At what strain along [1-100] under uniaxial stress does the density of GaN (wurtzite) reach 6.108 g/cm³, to within 0.007 g/cm³? This is answered with a series of Stillinger-Weber calculations in LAMMPS. Only the settings -2.4, -1.2, 0, +1.2 and +2.4 % are available for runs in this workflow.

We start at -2.4 %, which gives 6.121 g/cm³. Because stretching a crystal usually lowers its density and the current value is too high, the workflow selects -1.2 % as the next setting. It returns 6.087 g/cm³. Between -2.4 % and -1.2 %, which are neighbours among the available settings, the result passes through 6.108 g/cm³ without either run landing within the tolerance. The closest result is 6.121 g/cm³, from -2.4 %. Interpolating linearly gives an estimate of about -1.9 %.